The aim is to find the biaxial strain in the (0001) plane at which LuPtSn (P-62m) attains a mean nearest-neighbour distance of 2.847 Å, to within 0.001 Å. Calculations with PET-MAD-S 1.6 in UPET 0.3.1 provide the answer. Only the settings 0, +1, +2 and +3 % enter the calculations, so the answer must come from among them.

Starting at 0 %, we find 2.840 Å. The search now has a value that is too low. Because stretching a crystal usually moves its atoms apart, it turns to +1 %, and this run produces 2.847 Å. The value now falls within the tolerance, which ends the search after two runs.